Setting the transverse strain of GaInN2 (P-4m2) through the strain along [100] under uniaxial stress

Take GaInN2 (P-4m2). We change its strain along [100] under uniaxial stress until the transverse strain is 0.24 %, within 0.05 %. The calculations are PBE, done in VASP. There are runs at -2, -1, +1 and +2 %. Those are the only settings we can use.

The search begins at +1 %, which gives −0.27 %. Right now we are too low. From physics, a crystal that is stretched in one direction usually shrinks across it. So the next run should use −2 %. That run gives 0.52 %. The last two runs define a straight line. That line reaches the target around −0.9 %. So we go to −1 %, which gives 0.26 %. That is close enough to the target. The search took three runs.